## The share of Ti replaced by Sn that gives TiO2 (rutile) a chosen mean nearest-neighbour distance

At which share of Ti replaced by Sn does the mean nearest-neighbour distance of TiO2 (rutile) reach 1.9448 Å? A deviation of 0.0060 Å is allowed. The runs use PBEsol in the unnamed code. The settings at which a calculation may be performed are restricted to 0, 25, 50, 75 and 100 %.

The search begins at 25 %. There the value is 1.9560 Å. The value is above the target. The direction is not yet known. A second run at 0 % gives 1.9421 Å. The target is 1.9448 Å, and this is within the tolerance. We stop here. An interpolation between the runs gives a setting of about 4.9 % for exactly 1.9448 Å.